Calculations with r2SCAN in VASP 6.6.1 serve to establish the biaxial strain in the (001) plane at which Ti2VWSi8 (C222) attains a mean nearest-neighbour distance of 2.474 Å, within 0.002 Å. The available runs are restricted to the settings -3, -2, -1 and 0 %.

A first calculation at 0 % gives 2.491 Å. It is known that stretching a crystal usually moves its atoms apart. With the present value too high, the appropriate next setting is -2 %, and it gives 2.459 Å. From the last two runs, a linear estimate puts the target at approximately -1.1 %. The next run is therefore at -1 %, the nearest setting available, and gives 2.475 Å. This meets the target within the tolerance, and the search is concluded.